Which pressure brings the band gap of SiO2 (P3_221) to 6.196 eV, give or take 0.040 eV? The answer comes from PBEsol calculations in Quantum ESPRESSO 7.5. At present, the runs are limited to 0, 4, 8 and 16 GPa.

A first calculation at 0 GPa yields 5.794 eV. A first run at the edge of the range gave a value that was too low. Because settings remain on one side only, 4 GPa is tried next. It gives 6.066 eV. Still short of the target, though in the right direction. Going on to 8 GPa gives 6.271 eV. Although the target of 6.196 eV lies between the results for 4 GPa and 8 GPa, no available setting reaches it within the tolerance. These two settings are neighbours. The closest result belongs to 8 GPa, at 6.271 eV, and interpolating linearly gives about 6.5 GPa for the target.